This part records a search among 14 crystals that contain antimony for a bulk modulus of 72 GPa, within 6 GPa. Each candidate was calculated on its own with MACE-MPA-0 in MACE.

For reference, this table shows the mean nearest-neighbour distance of each candidate from earlier calculations.

| candidate | structure | mean nearest-neighbour distance (Å) |
|---|---|---|
| SnSbClO2 | Cmcm | 2.4099 |
| AlIn4SbP4 | I-4 | 2.5194 |
| HoScSb2 | R-3m | 2.9893 |
| MoSb | CsCl type | 2.8648 |
| Al2InSb3 | P3m1 | 2.7084 |
| GaAlSb2 | Pmn2_1 | 2.6809 |
| Cs2AuSbI6 | P4/mmm | 3.2392 |
| Al3Ga2Sb4As | R3m | 2.6214 |
| TaSi2SbO8 | I-4m2 | 1.7466 |
| Li12BiSb3 | Pm-3m | 2.8423 |
| Al2SbP | P-4m2 | 2.4755 |
| AlGa2In3Sb6 | P3m1 | 2.7389 |
| In5Au3Sn3Sb | Amm2 | 2.9052 |
| Al4Bi2SbAs | P-4m2 | 2.6511 |

For crystals that contain antimony, the earlier data suggest a pattern: the mean nearest-neighbour distance and the bulk modulus mostly move in opposite directions. So when I needed a lower bulk modulus, I looked at candidates with a larger mean nearest-neighbour distance.

I calculated TaSi2SbO8 first. The result was 195 GPa.

The value lies above the target, so I went on to AlIn4SbP4, whose mean nearest-neighbour distance is larger (2.5194 Å). It gave 68 GPa.

With this result within the tolerance, the search is over after two runs, and this is the crystal I was after.